Thickness of a hydrogen-capped film with (10-10) faces required for a target minimum direct gap in SiC (wurtzite)

The question was at which thickness of a hydrogen-capped film with (10-10) faces the minimum direct gap of SiC (wurtzite) reached 4.55 eV, within 0.03 eV. It was answered with HSE06@PBE calculations in GPAW. The calculations used structures previously relaxed with PBE. Runs were available for 5.4, 8, 10.7 and 13.4 Å, and only for these.

The run at 10.7 Å came first and yielded 4.02 eV. The first value fell short of the target, and a second run at 8 Å was needed to find the direction. It gave 4.18 eV. A further step in the same direction, to 5.4 Å, gave 4.54 eV. With this the target of 4.55 eV was met within the tolerance, and the search stopped.